For C (diamond), the share of C replaced by Ge is varied until the Young's modulus equals 365.1 GPa within 50.0 GPa. All runs use PBEsol in GPAW 26.7.0. Only the settings 0, 25, 50, 87.5 and 100 % can be used for runs.

At 100 %, the first result is 115.2 GPa. The result from the first run, made at one end of the settings, is too low. The search is thus confined to one side, and 87.5 % follows. The value obtained is 124.8 GPa. Progress was made in the right direction, but more is needed. A run at 25 % gives 539.1 GPa. A linear estimate from the last two runs puts the target near 51 %. The closest setting available is 50 %, which gives 356.7 GPa. With this, the target of 365.1 GPa is matched within the tolerance. The search ends here.